Tuning the volume per atom of SnC (zinc blende) through the pressure

Which pressure brings the volume per atom of SnC (zinc blende) to 15.471 Å³, within 0.060 Å³? PET-OMat-S calculations in UPET 0.3.1 give the answer. Runs are possible only at 0, 4, 8 and 12 GPa.

The search starts at 0 GPa, which gives 16.405 Å³.

Because pressure lowers the volume per atom, a value that is too high points to 4 GPa as the next setting. It gives 15.902 Å³.

From the last two runs, a straight line points to about 7.4 GPa. Running at the nearest setting, 8 GPa, gives 15.481 Å³.

With this result inside the tolerance, the search is complete.